Task: find the pressure at which La2ScFeO6 (R-3) has a maximum atomic spin moment of 4.05 μB ± 0.01 μB, using PBEsol+U in SIESTA 5.4.2. All crystal structures had been relaxed with r2SCAN before these calculations. Calculations are limited to the settings 0, 5, 10 and 20 GPa.

The run at 5 GPa comes first and returns 4.08 μB. The value is too high, and with only one run the direction is open, so a second run is made at 0 GPa. Result: 4.15 μB.

Since the step went the wrong way, 10 GPa on the other side is next. It gives 4.06 μB. That meets the target 4.05 μB within the tolerance. Search complete after three runs.